## Search over biaxial strain in the (11-20) plane for a wanted volume per atom of SiC (R3m)

Calculations with EDIP in LAMMPS were used to find the biaxial strain in the (11-20) plane at which SiC (R3m) has a volume per atom of 10.26 Å³, within 0.05 Å³. Calculations are restricted to the settings -3, -1.5, 0, +1.5 and +3 %, and no others can be run.

The first run, at 0 %, gave 10.38 Å³. So far the value is too high. The next setting, -3 %, was picked on the side indicated by the fact that stretching a crystal usually gives it more volume, and it gave 9.94 Å³. By a linear estimate through the last two runs, about -0.8 % would be needed. At -1.5 %, the nearest setting available, 10.15 Å³ was obtained. No setting was found that meets the tolerance. The target of 10.26 Å³ lies between the results for the neighbouring settings -1.5 % and 0 %, but neither is close enough. The closest is -1.5 %, with 10.15 Å³. A straight line between the two results reaches the target at about -0.8 %.